Target: elastic constant C11 of 291.21 GPa (tolerance 9.00 GPa). Candidates: 10 crystals that contain titanium. Method: MACE-MPA-0, MACE 0.3.16, one candidate per run. Values of the volume per atom, known from earlier calculations, are:

\begin{tabular}{lrr}
\hline
candidate & structure & volume per atom (Å³) \\
\hline
TiAlIr2 & P4/mmm & 14.5 \\
TiBe2GeO6 & R3 & 9.7 \\
Ca3TiO5 & I4/mcm & 13.7 \\
HfTiN2 & P4/mmm & 10.8 \\
Ti4Ni3Ir & P4/mmm & 14.1 \\
TiTaCuRu & F-43m & 15.2 \\
Ti2MnAl2FeNi2 & P-4m2 & 12.4 \\
TiCrMoN3 & P3m1 & 9.4 \\
Ti2ZnPd & P4/mmm & 15.7 \\
TiSiC2 & R3m & 11.8 \\
\hline
\end{tabular}

The choice of the next candidate follows a trend seen in earlier results for crystals that contain titanium: a larger volume per atom mostly comes with a lower elastic constant C11.

For TiCrMoN3, the first candidate, the calculation gives 371.33 GPa. Since the value is above the target, HfTiN2 is chosen for its larger volume per atom (10.8 Å³). Result: 452.94 GPa. HfTiN2 does not follow the rule of thumb: its result lies further from the target. Volume per atom alone does not determine the outcome. Since the value is above the target, Ti4Ni3Ir is chosen for its larger volume per atom (14.1 Å³). Result: 147.68 GPa. Fitting a straight line to the last two points gives a volume per atom of about 12.5 Å³. Ti2MnAl2FeNi2, at 12.4 Å³, is the nearest match left. It yields 267.12 GPa. A straight line through the last two results puts the target at a volume per atom of about 12.1 Å³. Of the candidates left, TiSiC2 comes nearest, at 11.8 Å³, and it gives 285.76 GPa. Search complete: this crystal meets 291.21 GPa.